Sc2Al2InN5 (R-3m): the strain along [0001] under uniaxial stress is sought at which the mean nearest-neighbour distance equals 2.179 Å within 0.001 Å. Runs use MACE-MPA-0 in MACE 0.3.16. The available settings are limited to -1, 0, +1 and +2 %.

The search begins at 0 %, with a result of 2.183 Å. Current result: too high. Because stretching a crystal usually moves its atoms apart, the search moves to -1 %. Result: 2.179 Å. The result lies within tolerance. Total: two runs.